Target: a maximum zone-centre phonon frequency without LO shift of 194.9 cm⁻¹, within 20.0 cm⁻¹, among 10 crystals that contain lanthanum. Candidates are computed in turn with PBEsol in the unnamed code. From earlier calculations, the candidates have the following volumes per atom:

```
candidate  structure  volume per atom (Å³)
LaCu2         P6/mmm                  19.8
LaNbO4          C2/m                  16.5
LaSe       rock salt                  27.3
La2ScInO6     P2_1/c                  13.5
La2InFeO6        R-3                  12.9
LaIr3Si2      P6/mmm                  16.5
CaLa2S4        I-42d                  22.4
LaScO3          Pnma                  13.1
LaLuAl2O6     P4/mmm                  10.2
LaSc2BiO6         R3                  13.3
```

For crystals that contain lanthanum, earlier results suggest that the maximum zone-centre phonon frequency without LO shift is mostly lower where the volume per atom is larger, so the choice follows the volume per atom.

First candidate: LaIr3Si2, with a maximum zone-centre phonon frequency without LO shift of 437.2 cm⁻¹.

This is too high. The next candidate should have a larger volume per atom. CaLa2S4, at 22.4 Å³, gives 286.7 cm⁻¹.

From the last two results, a straight line points to a volume per atom near 26.0 Å³. LaSe is nearest among those left, with 27.3 Å³, and gives 187.7 cm⁻¹.

This crystal fits the target, so the search stops here.